The target is a density of 9.795 g/cm³ within 0.400 g/cm³. Candidates are 13 crystals of space group R-3m that contain molybdenum, calculated successively with PBE in CP2K 2026.2.

Each candidate's mean atomic mass is available beforehand:

```
candidate  mean atomic mass (u)
ZrMoC2                       53
ZrMoGe2                      83
WMo4                        114
MnMo3                        86
CoMoSi4                      45
W4Mo                        166
WMo                         140
Al4CoMo                      44
IrMo                        144
CoMo3                        87
LiMoO2                       34
NaMoO2                       38
ZrMoSi2                      61
```

Among crystals of space group R-3m that contain molybdenum, a higher mean atomic mass has mostly gone with a higher density in earlier results, and this guides the search.

1. The calculation begins with Al4CoMo and yields 4.409 g/cm³.
2. To raise the result, the next candidate has a higher mean atomic mass: CoMo3 at 87 u, yielding 9.819 g/cm³.

This crystal is the one sought, and the search ends.